**Search over biaxial strain in its plane for a set band gap in MoSe2 (single layer)**

This entry looks for the biaxial strain in its plane at which MoSe2 (single layer) has a band gap of 1.489 eV, within 0.010 eV. The runs use PBEsol in PySCF. Runs are available only at 0, +1, +2 and +3 %.

The first calculation is done at 0 %. It gives 1.599 eV.

The search began at the end of the range. That first value was too high. So the remaining settings all lie on one side. Next comes +2 %, which gives 1.396 eV.

A straight line through the last two runs reaches the target at about +1.1 %. The nearest available setting is +1 %. It gives 1.494 eV.

The result meets the target within the tolerance. No further runs are needed.